To find which of 12 films with (11-20) faces reaches an ionisation energy of 6.06 eV (within 0.06 eV), I ran r2SCAN+rVV10 in VASP 6.6.1 on one candidate after another. I took the crystal structures from an earlier relaxation with r2SCAN and did not relax them again. Here is the band gap for each candidate, taken from earlier calculations:

```
candidate        crystal structure                    film  band gap (eV)
MgSe(11-20)                      –  8 Å, Se at the surface           3.47
MgCdSe2(11-20)                 R3m                  10.8 Å           2.31
Al2GaN3(11-20)               P-3m1                   8.7 Å           0.86
ScAl3N4(11-20)                P3m1                   8.0 Å           2.89
Mg2TeSe(11-20)                   –  8 Å, Te at the surface           3.24
MgBeHgS3(11-20)               P3m1                   5.8 Å           2.45
In2AsP(11-20)                 P3m1                   8.4 Å           1.59
Al2CO(11-20)                 P-6m2                   5.2 Å           2.13
GaInAsN(11-20)                P3m1                   7.5 Å           0.81
PdTeSe(11-20)                 P3m1                   3.9 Å           0.68
MgTe(11-20)               wurtzite                   6.8 Å           3.23
Ca3SeS2(11-20)               P-6m2                   6.0 Å           2.15
```

I chose the next candidate using a trend from earlier results: for films with (11-20) faces, a larger band gap mostly means a higher ionisation energy.

For Al2CO(11-20), my first candidate, the ionisation energy is 5.00 eV.

To bring the value up, MgSe(11-20) is chosen for its larger band gap (3.47 eV). Result: 6.60 eV.

Fitting a straight line to the last two results, the target should be at a band gap of roughly 3.02 eV. The closest remaining candidate is ScAl3N4(11-20) (2.89 eV), which gives 5.13 eV.

Linearly, the last two results point to a band gap of about 3.26 eV. The nearest remaining crystal is Mg2TeSe(11-20) with 3.24 eV. It comes out at 6.35 eV.

A straight line through the last two results puts the target at a band gap of about 3.16 eV. Of the candidates left, MgTe(11-20) comes nearest with 3.23 eV, and it gives 6.05 eV.

That matches 6.06 eV, so this is the crystal I was after, found in five runs.